**Adjustment of pressure to reach a set effective hole mass for ZnTe (P6_422)**

This search determined the pressure at which the effective hole mass of ZnTe (P6_422) equalled 0.304 mₑ within 0.006 mₑ, using r2SCAN in VASP. The runs were restricted to the following settings: 0, 2, 4 and 6 GPa.

The run at 0 GPa came first and gave 0.196 mₑ. The first run, at an extreme setting, had fallen short of the target. With only one direction open, 2 GPa came next. Its result was 0.287 mₑ. Since the previous step had not gone far enough, the next run went on to 4 GPa. It gave 0.302 mₑ. With this value inside the tolerance, the search was complete after three runs.

All runs were recorded in the table below, in the order in which they were carried out.

\begin{tabular}{lr}
\hline
pressure (GPa) & hole mass (mₑ) \\
\hline
0 & 0.196 \\
2 & 0.287 \\
4 & 0.302 \\
\hline
\end{tabular}